The aim is to find the shear strain between [11-20] and [1-100] at which Li2TaNbO6 (R-3) attains a minimum direct gap of 2.93 eV (tolerance 0.01 eV). Calculations with PBE in VASP are used to answer this. Calculations are available only at the following settings: 0, +1.5, +3 and +4.5 %.

The run at 0 % returns 2.95 eV. An extreme setting was used for the first run, and the resulting value exceeded the target. The remaining settings all lie on one side of it. Of these, +1.5 % came next and gave 2.93 eV. This lies within the tolerance, and the search ends here.